# Which strain along [100] under uniaxial stress gives Mg5ZnO6 (C2/m) the wanted volume per atom

At which strain along [100] under uniaxial stress does the volume per atom of Mg5ZnO6 (C2/m) come to 9.072 Å³, within 0.009 Å³? This was answered with LDA calculations in SIESTA. Runs were possible only at -3.6, -2.4, -1.2 and 0 %.

At 0 %, the first run gave 9.186 Å³. The value so far was too high. Since stretching a crystal usually gives it more volume, the next run used -2.4 %, which gave 9.070 Å³. As this lay within the tolerance, the search stopped here, having used two runs. Between the runs, 9.072 Å³ itself corresponded to about -2.36 %, by interpolation.